## Which of the crystals that contain fluorine has the wanted density: work so far

We are looking for a crystal among 16 crystals that contain fluorine whose density is 3.9 g/cm³, to within 0.4 g/cm³. Each candidate is calculated with PBE in VASP 6.6.1, one after the other.

For each candidate we already know the mean atomic mass, as shown below.

| candidate | mean atomic mass (u) |
|---|---|
| WBrF4 (F-43m) | 56.6 |
| SeF (rock salt) | 49.0 |
| Cd3F (Cu3Au type) | 89.1 |
| LiZn3F2 (R-3m) | 40.2 |
| YPt3F2 (P6/mmm) | 118.7 |
| Ta2F (R-3m) | 127.0 |
| LaY4F (P4/mmm) | 85.6 |
| SnF3 (Im-3m) | 43.9 |
| LiHF2 (R-3m) | 11.5 |
| Sn2F (Pnnm) | 85.5 |
| YPdF5 (I-4m2) | 41.5 |
| CaCdF4 (R-3m) | 38.1 |
| Li4BrF3 (Pmm2) | 20.6 |
| BeCdF4 (P4/mmm) | 32.9 |
| Sr2HfF3 (P6/mmm) | 68.5 |
| InH2F3 (P-4m2) | 29.0 |

Among crystals that contain fluorine, a higher mean atomic mass has mostly gone together with a higher density in earlier results. That trend helps decide which candidate to try next. The search begins with LiHF2, with a density of 2.2 g/cm³. The result is below the target, which points to a crystal with a higher mean atomic mass. Next is BeCdF4 (32.9 u), giving 3.9 g/cm³. This crystal is the one we were looking for, so the search stops here.